Here's the question: at which pressure does the volume per atom of SrYIr4C4 (F222) reach 14.08 Å³, to within 0.03 Å³? We answer it with PET-MAD-S 1.6 calculations in UPET. Before guessing, remember that the setting can only be 0, 2, 4, 6 and 8 GPa, because those are the runs we are able to do.

First we try 6 GPa, which gives 13.90 Å³.

So far the result is too low. We know that pressure lowers the volume per atom. That points us to 4 GPa, which comes out at 14.06 Å³. So we are within the tolerance of the target and can stop here.